## Tuning the volume per atom of Ni2SiGe (Pmn2_1) by biaxial strain in the (001) plane

Sought: the biaxial strain in the (001) plane at which Ni2SiGe (Pmn2_1) has a volume per atom of 13.3 Å³, within 0.1 Å³. Calculated with PBE in VASP 6.6.1. The settings open to calculation are -1.5, 0, +1.5 and +3 %, and no others.

The search starts at 0 %, with a result of 13.0 Å³.

The value so far is too low. Since stretching a crystal usually gives it more volume, the next run uses +3 %, which gives 13.3 Å³.

This meets the target within the tolerance. The search ends after two runs.